I looked for the share of Ga replaced by In at which Sc3Al3Ga5BN12 (P31m) has a density of 4.97 g/cm³, within 0.03 g/cm³. The runs used PBEsol in the unnamed code. The calculations can only be done at 0, 40, 60, 80 and 100 %, so those are the values to pick from.

The first run, at 40 %, gave 4.87 g/cm³. The value was too low. With one point I didn't know the direction, so I tried 80 %. That gave 5.12 g/cm³. A straight line through the two latest results hits the target near 56 %. The nearest setting is 60 %, and there the result was 4.99 g/cm³. This lies within the tolerance of the target. The search took three runs.